Finding a target minimum direct gap within crystals of four elements

Here I try to find, out of 9 crystals of four elements, one whose minimum direct gap is 2.463 eV within 0.100 eV. Each candidate is calculated separately with PBE+D4 in CP2K 2026.2. I list below the formation energy of each candidate, as known from earlier calculations.

```
candidate	formation energy (eV/atom)
Al3Ga4P3N4 (Cm)	-0.632
Li2CdSiSe4 (I-4)	-0.790
AlInSbAs (Pmm2)	-0.156
Rb2NaBiF6 (P4/mmm)	-2.588
Zn2CdSe2S (I-4m2)	-0.713
AlGa3As2P2 (Cm)	-0.411
ZnCd5Se3S3 (P3m1)	-0.639
Ga7InAs7P (Cm)	-0.280
Li2AlGaO4 (Pc)	-2.432
```

In earlier results for crystals of four elements, the minimum direct gap mostly falls as the formation energy rises, so a higher formation energy points to a smaller minimum direct gap. I picked candidates on that basis.

My first calculation is for Ga7InAs7P and gives 0.173 eV. Since the value is below the target, I choose Li2AlGaO4, whose formation energy is lower at −2.432 eV/atom. Its result is 4.016 eV. Too high, so next comes Li2CdSiSe4 with a higher formation energy of −0.790 eV/atom, giving 2.448 eV. After three runs, Li2CdSiSe4 reaches the target with 2.448 eV.